Question: which of these 11 crystals that contain aluminium reaches a band gap of 3.47 eV, within 0.10 eV? We answer it with HSE03 in the unnamed code, one candidate per run. The structures used here come from an earlier relaxation with PBEsol, which is another method. Each candidate has a known mean atomic mass. You find it in the following table.

```
candidate           mean atomic mass (u)
AlGa5BiAs5 (P3m1)                  79.93
Sc3AlInN5 (Cm)                     34.67
Al2In2Sb3As (Cmm2)                 90.48
AlSb2As3 (P3m1)                    82.54
Al2Ga2Sb2PN (P2)                   60.24
AlGaIn4As6 (P3m1)                  83.79
AlIn2As3 (P3m1)                    80.23
Sc3AlN4 (C2/m)                     27.23
ScAl3O6 (Cm)                       22.19
Al3SbAsN (P3m1)                    48.61
ScAlGaN3 (P3m1)                    30.61
```

Which candidate comes next? For crystals that contain aluminium, earlier results help. A higher mean atomic mass there mostly means a smaller band gap.

We start with Al2In2Sb3As. Its band gap comes out as 0.75 eV.

This falls short. We try Al3SbAsN, with a lower mean atomic mass of 48.61 u. It gives 0.00 eV.

With Al3SbAsN, we are further from the target than before. The rule of thumb is not exact, and the mean atomic mass is not the whole story. We continue. To bring the value up, I picked ScAl3O6, with a lower mean atomic mass (22.19 u), and got 5.98 eV.

From the last two points, a straight line suggests a mean atomic mass near 33.28 u. We take Sc3AlInN5, which has 34.67 u. The result is 1.82 eV.

The linear estimate for the mean atomic mass is about 29.72 u. No crystal left matches it exactly. ScAlGaN3 comes closest with 30.61 u and gives 3.52 eV.

So this crystal is the one we wanted. We stop.